Volume per atom of C (diamond) as a function of pressure

At what pressure does the volume per atom of C (diamond) come to 5.62 Å³, within 0.01 Å³? Calculations with LCBOP in LAMMPS 22 Jul 2025 answer this. Values exist only at 0, 4, 8, 12 and 16 GPa, with no intermediate settings.

The first run, at 16 GPa, gives 5.48 Å³.
With the current value too low, the search moves to 8 GPa, because pressure lowers the volume per atom. This setting gives 5.57 Å³.
A linear estimate places the target at about 3.6 GPa. The run at the nearest setting, 4 GPa, yields 5.61 Å³.
This is within the tolerance of the target, and the search ends.